This search varies the biaxial strain in the (0001) plane for GaBP2 (P3m1). The target is a volume per atom of 16.04 Å³, give or take 0.04 Å³. The calculations use PBE+D3(BJ) in GPAW. We can run at -1.6, -0.8, 0, +0.8 and +1.6 %. No other settings are possible.

The first run, at 0 %, gives 15.81 Å³. The current value is too low. The next setting follows from physics, because stretching a crystal usually gives it more volume. We choose +0.8 %. It yields 16.03 Å³. The result lies within the tolerance. No further runs are needed.